**Search over isotropic strain for a chosen volume per atom of HfN (rock salt)**

I want to know at which isotropic strain the volume per atom of HfN (rock salt) reaches 10.39 Å³, within 0.06 Å³. I answer this with PBEsol calculations in the unnamed plane-wave code. The available runs cover -3, -2.5, -2, -1.5, -1, -0.5, 0, +0.5, +1, +1.5, +2, +2.5 and +3 % and nothing in between.

At 0 % the result is 11.40 Å³. At this point the value was too high, and it is known that a stretched lattice has more volume per atom. Following that, I tried -0.5 %, which gave 11.23 Å³.

Drawing a straight line through the last two results puts the target at about -2.97 %. At -3 %, the nearest setting I can use, the result is 10.41 Å³. That is within the tolerance, so I ended the search here after three runs.

All runs described above are listed below in the order I made them.

| strain (%) | volume per atom (Å³) |
|---|---|
| 0 | 11.40 |
| -0.5 | 11.23 |
| -3 | 10.41 |